For 9 crystals that contain zinc, the aim is to find one with a shear modulus of 26.56 GPa (tolerance 0.90 GPa). The shear modulus was obtained one candidate at a time, using PBE in VASP.

Values of volume per atom known from earlier calculations are listed below for each candidate:

\begin{tabular}{lrr}
\hline
candidate & structure & volume per atom (Å³) \\
\hline
Li4ZnCd3As4 & P-43m & 20.330 \\
Zn3Cd2Te3Se2 & R3m & 29.635 \\
ZnCd3Se4 & Pmm2 & 28.137 \\
ZnHgS2 & R3m & 23.418 \\
MgZn2TeS2 & Imm2 & 24.188 \\
Zn2AlNi3 & P4/mmm & 12.138 \\
Zn3HgS4 & P3m1 & 21.755 \\
LiZn2Ru & Heusler & 13.672 \\
MgZn5O6 & Cm & 12.366 \\
\hline
\end{tabular}

Among crystals that contain zinc, shear modulus mostly falls as volume per atom rises according to earlier results. This trend was used to pick the next candidate.

The search begins with MgZn2TeS2. Its shear modulus comes out as 22.44 GPa.

The value is too low. A candidate with a smaller volume per atom, Zn3HgS4 at 21.755 Å³, was calculated next and yields 26.31 GPa.

The search therefore stops here, since this is the crystal that was sought.